### Screening crystals of three elements by maximum zone-centre phonon frequency without LO shift

This search goes through 12 crystals of three elements, calculating one maximum zone-centre phonon frequency without LO shift at a time with PBEsol in the unnamed plane-wave code, until one comes within 20.00 cm⁻¹ of 162.07 cm⁻¹.

From earlier calculations, the candidates have the following values of bulk modulus.

\begin{tabular}{lrr}
\hline
candidate & structure & bulk modulus (GPa) \\
\hline
TiAl2Pt & P3m1 & 133.5 \\
K3I2Cl & P-3m1 & 13.8 \\
Al2CuAg & P-6m2 & 114.6 \\
SrLiP & P-62m & 46.4 \\
Zn2SnS3 & P-3m1 & 82.3 \\
Zr3RuN4 & I4/mmm & 275.1 \\
GaIn2P3 & P3m1 & 70.9 \\
TaNb3P4 & C2 & 206.4 \\
LuTaO4 & P2\_1 & 179.7 \\
Hf3TaC4 & Pm-3m & 274.2 \\
TiGa2Ag & I-4m2 & 113.8 \\
Ta3NbC4 & I4/mmm & 339.6 \\
\hline
\end{tabular}

We can narrow the search with a trend seen in earlier results for crystals of three elements: those with a higher bulk modulus mostly also have a higher maximum zone-centre phonon frequency without LO shift.

First, we calculate SrLiP. The result is 341.11 cm⁻¹.

Too high. The next choice is K3I2Cl, with a lower bulk modulus of 13.8 GPa, and it yields 150.72 cm⁻¹.

That is close enough to 162.07 cm⁻¹, and the search among the crystals is complete.